The question is which of 12 crystals that contain platinum has a longitudinal speed of sound of 4.11 km/s, within 0.06 km/s. The longitudinal speed of sound is calculated for one candidate at a time with PET-OMat-S in UPET.

For each candidate, the table below gives the mean nearest-neighbour distance obtained in previous calculations.

| candidate | structure | mean nearest-neighbour distance (Å) |
|---|---|---|
| FePtSiGe | P2_1 | 2.3537 |
| InPtSn | P4/mmm | 2.8012 |
| Li3Fe3PtO8 | R-3m | 2.0789 |
| CoPt3Si2Ge2 | Pm | 2.4055 |
| ZnAlPdPt5 | I2_12_12_1 | 2.7512 |
| Hf2NiPtSn2 | R3m | 2.6661 |
| Co2NiPtSi4 | Pm | 2.3086 |
| CoNiPtSi6 | I4mm | 2.3524 |
| V2Zn5Pt | C222 | 2.6667 |
| Al5CoPt3Ru | Amm2 | 2.5858 |
| PtRu4 | P-3m1 | 2.6546 |
| MnFe2Pt5 | I4/mmm | 2.7370 |

The selection relies on a trend found earlier for crystals that contain platinum: a larger mean nearest-neighbour distance mostly accompanies a lower longitudinal speed of sound.

Starting with Al5CoPt3Ru, one obtains 4.98 km/s. This is too high, so a crystal with a larger mean nearest-neighbour distance is taken next: InPtSn, with a mean nearest-neighbour distance of 2.8012 Å. It gives 3.36 km/s. By a linear estimate, the target corresponds to a mean nearest-neighbour distance of about 2.7015 Å. The candidate nearest to this, V2Zn5Pt at 2.6667 Å, yields 4.44 km/s. Joining the two most recent results by a straight line indicates a mean nearest-neighbour distance of about 2.7078 Å. Among those left, MnFe2Pt5 (2.7370 Å) lies nearest and gives 4.38 km/s. Being above the target, the result points to a crystal with a larger mean nearest-neighbour distance. For ZnAlPdPt5, with 2.7512 Å, the calculation gives 4.11 km/s. The crystal sought has thereby been found, after five runs in total.